A target density among crystals of space group Pm

We want a crystal with a density of 8.625 g/cm³, to within 0.100 g/cm³, from a list of 9 crystals of space group Pm. The calculations, with PBE in VASP, go one candidate at a time.

The mean atomic mass needs no new calculation, since it is known for every candidate. Here it is.

```
candidate,mean atomic mass (u)
Ta3NbP4,94.96
TiInH2O4,28.59
Pd3PtSi4,78.34
TaV2BiO10,46.56
NbMn2MoO8,35.56
Ge6SnPb,95.21
ZnCd3TeSeS2,84.16
Si3Pb3Sb8,120.00
ZrSiC2,35.83
```

Previous results for crystals of space group Pm point to a pattern. Those with a higher mean atomic mass tend to have a higher density, and this pattern steers the search. For Ta3NbP4, tried first, the density is 9.688 g/cm³. The result is above the target. Turning to a crystal with a lower mean atomic mass, we pick Pd3PtSi4 (78.34 u) and get 8.591 g/cm³. This result is within the tolerance, and so this crystal is the answer to the search.